Among 9 films that contain silver, the search is for a crystal with a work function of 4.767 eV, allowing 0.040 eV. Each candidate's work function is computed in turn with PBEsol in VASP 6.6.1. The following table gives the mean nearest-neighbour distance for every candidate, taken from earlier calculations.

| candidate | crystal structure | film | mean nearest-neighbour distance (Å) |
|---|---|---|---|
| Al2CoAg(110) | – | 8 Å, Al at the surface | 2.490 |
| Ag2Au3(111) | – | 12 Å, Ag at the surface | 2.868 |
| InCuAgSn(100) | Pmn2_1 | 4.1 Å | 2.606 |
| CoAg2Sn(110) | F-43m | 6.7 Å | 2.687 |
| K2AgHg3(110) | – | 9 Å, Ag at the surface | 3.004 |
| Zr5HfAgAu2(100) | Fmm2 | 9.2 Å | 2.872 |
| MgAg(10-10) | R-3m | 5.2 Å | 2.744 |
| Mg6CdAg(10-11) | – | 7 Å, Ag at the surface | 2.856 |
| CoAg(10-10) | NiAs type | 6.9 Å | 2.474 |

Among films that contain silver, previous calculations indicate that a larger mean nearest-neighbour distance usually goes with a smaller work function. This trend informs which candidate to examine next.

The first calculation, for CoAg(10-10), yields 4.840 eV. The result exceeds the target, and the search turns to a larger mean nearest-neighbour distance. The choice is InCuAgSn(100), at 2.606 Å, which yields 4.292 eV. The target should lie near a mean nearest-neighbour distance of 2.492 Å, by a straight line through the last two results. Al2CoAg(110) has 2.490 Å, the nearest value left. The calculation gives 4.786 eV. This crystal is therefore the one sought, and the search ends here.